### Screening crystals that contain hafnium by electronic permittivity

Search among 14 crystals that contain hafnium for an electronic permittivity of 4.034 within 0.100, calculating one candidate at a time with PBE in VASP. Minimum direct gap for each candidate, from earlier calculations:

```
candidate                  minimum direct gap (eV)
HfSn3O8 (Cmmm)                                 1.6
ZrHfTi2O8 (I-4m2)                              3.4
Sr2ZrHfO6 (Amm2)                               3.9
HfTiO4 (Pnc2)                                  3.1
HfSnO3 (cubic perovskite)                      1.8
ZrHfTi2O8 (I-4)                                3.3
Sr2HfTiO6 (Amm2)                               3.2
Ba2ZrHfO6 (Fm-3m)                              3.3
HfSnO4 (F-43m)                                 3.7
HfTiO4 (P-4m2)                                 2.4
ZrHfSi2O8 (I-4m2)                              5.0
ZrHfO4 (P-4m2)                                 4.3
Hf2SN2 (P-3m1)                                 2.0
Ba2HfO4 (I4/mmm)                               3.6
```

Among crystals that contain hafnium, a larger minimum direct gap has mostly gone with a lower electronic permittivity in earlier results. The choice follows this.

Beginning with ZrHfTi2O8 (I-4), the result is 5.891.

To bring the result down, ZrHfO4 was tried, having a larger minimum direct gap of 4.3 eV. It gives 5.256.

The result is too high, so ZrHfSi2O8 follows, its minimum direct gap larger at 5.0 eV. Result 4.043.

That meets the target. The search ends with this crystal after three runs.